Among 11 crystals of 5 elements, the search looks for one with a bulk modulus of 45 GPa (within 5 GPa). Each candidate is calculated separately with PBEsol in VASP 6.6.1. The table below lists the volume per atom of each candidate, taken from earlier calculations.

```
candidate,structure,volume per atom (Å³)
BaSr2Al3Ge3H3,R3,19.418
Cs2CdSeSO6,R3m,17.932
Cs3RbIBrCl2,P4/mmm,45.542
ScTaSiGeO8,I-4m2,10.806
Ga2In2SbAsP2,P3m1,25.435
Ga3InSbAs2P,Pmm2,24.698
LiCdAgSiSe4,I-4,24.195
Sn2Pb2P2BrCl,P2/m,26.801
Cs2InAgBrCl5,I4mm,28.715
GaAgHg2Se3S,Cm,25.673
ScZnAlSnN4,Pm,12.826
```

Among crystals of 5 elements, earlier results suggest that the bulk modulus mostly falls as the volume per atom rises. The search uses this to choose the next candidate.

1. First, Cs2InAgBrCl5 is calculated. Its bulk modulus is 32 GPa.
2. To bring the result up, the search picks a crystal with a smaller volume per atom: GaAgHg2Se3S (25.673 Å³). It gives 56 GPa.
3. A linear estimate from the last two results places the target near a volume per atom of 27.067 Å³. The closest remaining candidate is Sn2Pb2P2BrCl, at 26.801 Å³. It gives 47 GPa.

With this result the search is complete. It took three runs in total.